Finding the biaxial strain in the (0001) plane that gives Ta5Si3 (P6_3/mcm) the wanted density

The task was to determine the biaxial strain in the (0001) plane that brings the density of Ta5Si3 (P6_3/mcm) to 12.91 g/cm³ within 0.04 g/cm³. I used PBE in Quantum ESPRESSO 7.5 for this. Please keep in mind that the runs are restricted to -2, -1, 0, +1 and +2 %.

A first run at 0 % gave a value of 12.71 g/cm³. With the result too low, I relied on the fact that stretching a crystal usually lowers its density. That points towards −1 %, which gave 12.89 g/cm³. The target is therefore reached at −1 %, where the value is 12.89 g/cm³. This required two runs.